The aim was a strain normal to the plane of -1.6 % for Sn (diamond), to within 0.2 %, by adjusting the biaxial strain in the (001) plane. The calculations used LDA in SIESTA. Runs are possible at -1.5, -0.75, +0.75 and +1.5 % and at no other settings.

At +0.75 %, the calculation gives -0.8 %.

At this point the result is too high. It is known that a crystal that is stretched in a plane usually gets thinner across it, so the search moves to +1.5 %. This gives -1.5 %. The result is within the tolerance, which ends the search after two runs.